The target for MgGeN2 (P3m1) is a mean nearest-neighbour distance of 1.869 Å, within 0.001 Å. The setting to find is the biaxial strain in the (0001) plane, and PBE+D3(BJ) calculations in VASP 6.6.1 are used for it. Keep in mind that runs are restricted to -2.25, -1.5, -0.75 and 0 %.

Run one is at 0 % and yields 1.879 Å.

So far the result is too high. We know that stretching a crystal usually moves its atoms apart. That points to -1.5 %, which gives 1.868 Å.

That matches 1.869 Å within the tolerance, so no more runs are needed.